**How the share of As replaced by P can be chosen to give As3H5O10 (P-1) a set band gap**

For As3H5O10 (P-1), we look for the share of As replaced by P that brings the band gap to 3.4 eV, allowing a deviation of 0.1 eV, and we do so by running rev-vdW-DF2 calculations in VASP. We should keep in mind that runs are possible only at 0, 33.3, 66.7 and 100 %.

Our first run is made at 100 % and returns 5.4 eV. The first run was made at one end of the range of settings, and its value came out too high. Only settings on one side of it are left to try, so we turn next to 66.7 %, which gives 3.9 eV. Since the last step helped but did not reach the target, we go further, to 0 %, where the calculation gives 3.1 eV. A linear estimate from the last two runs places the target near 25 %. The nearest setting we can use is 33.3 %, and there the calculation gives 3.5 eV. The result therefore lies close enough to the target of 3.4 eV, and we stop after four runs.